## Going through crystals of four elements to match an electronic permittivity

The goal is to find, among 13 crystals of four elements, one with an electronic permittivity of 10.0 to within 0.3. We compute the electronic permittivity candidate by candidate, using PBE in VASP 6.6.1. So we start from what earlier calculations give for the minimum direct gap of each candidate:

```
candidate    structure  minimum direct gap (eV)
ScAlB2N4            Pm                      1.9
Zr2SnPbO6       P4/mmm                      2.1
Ca2InAgO4       P4/mmm                      1.7
BaSrZr2O6         Imm2                      3.6
YGaPbO4           I4mm                      1.6
Al6SbAs4P           Cm                      1.4
Mg2SiSnN4          I-4                      2.3
ScAlCu2O4         C2/m                      2.0
Al3Ga2As2P3       Imm2                      1.6
CsSbH2O4          P2_1                      2.8
LuYSe2F2          R-3m                      2.8
Mg2Zn2SeS3        P3m1                      1.8
KNaHI             P4mm                      3.7
```

Because earlier results for crystals of four elements show a larger minimum direct gap mostly paired with a lower electronic permittivity, the minimum direct gap guides which candidate to try.

The first candidate is CsSbH2O4, and it gives 2.6.

The result lies below the target. The next candidate therefore has a smaller minimum direct gap, namely Al6SbAs4P at 1.4 eV, and gives 9.8.

This is the crystal that meets 10.0, and we stop.